Setting the mean nearest-neighbour distance of Al5InN6 (Cm) by adjusting the biaxial strain in the (100) plane

The aim is to find the biaxial strain in the (100) plane at which the mean nearest-neighbour distance of Al5InN6 (Cm) equals 1.8999 Å to within 0.0010 Å. I use PBEsol calculations carried out with VASP. For this question I was limited to -1.2, 0, +1.2 and +2.4 %.

My first run, at 0 %, gives 1.9082 Å.

At this point my result was too high. It is known that stretching a crystal usually moves its atoms apart, so the next setting I chose was -1.2 %, and it yielded 1.9002 Å.

The result agrees with 1.8999 Å within the tolerance, which concluded the search. In total I made two runs.